The aim here is to find the strain along [110] under uniaxial stress at which the density of NaLaHfSnO6 (I-4) reaches 6.98 g/cm³, within 0.01 g/cm³. This is done with calculations using PET-OMAD-S in UPET 0.3.1. It should be kept in mind that runs are possible only at -1.6, -0.8, 0, +0.8 and +1.6 %.

Starting at 0 %, the calculated value is 7.05 g/cm³. At this stage the value is too high. Since stretching a crystal usually lowers its density, the search moved to +0.8 %, and the calculation there gave 7.01 g/cm³. The last two results suggest, using a straight line, that the target lies at about +1.40 %. The run at +1.6 %, the nearest available setting, gives 6.98 g/cm³. This meets the target of 6.98 g/cm³ within the tolerance, and the search ends.